Target: an in-plane stress of 1.59 GPa for GaSe (R3m), within 0.30 GPa, to be reached by adjusting the biaxial strain in the (0001) plane. Runs use PET-OMat-S+D3(BJ) in UPET 0.3.1. We can run at -3, -1.5, +1.5 and +3 %, nothing in between.

Starting at -1.5 %: -1.81 GPa.

Current result too low, and more stretching needs more tensile stress, so the search moves to +1.5 %. Result: 1.56 GPa.

Target reached within the tolerance after two runs, so no further runs are needed.